Our aim is to find the biaxial strain in the (0001) plane at which NaSbO3 (R-3) has a mean nearest-neighbour distance of 2.085 Å, within 0.001 Å. To this end we carry out a series of PET-OMat-S calculations in UPET. The only settings at which we can run the calculation are -1, -0.5, 0, +0.5 and +1 %.

Starting at -1 %, we obtain 2.071 Å. To correct a value that is too low, we use the fact that stretching a crystal usually moves its atoms apart. It points to 0 % as the next setting, for which we find 2.080 Å. A linear estimate from the last two runs places the target near +0.56 %. The nearest setting we can use is +0.5 %, and there the calculation gives 2.085 Å. Since this is within the tolerance of the target, the search ends at this point.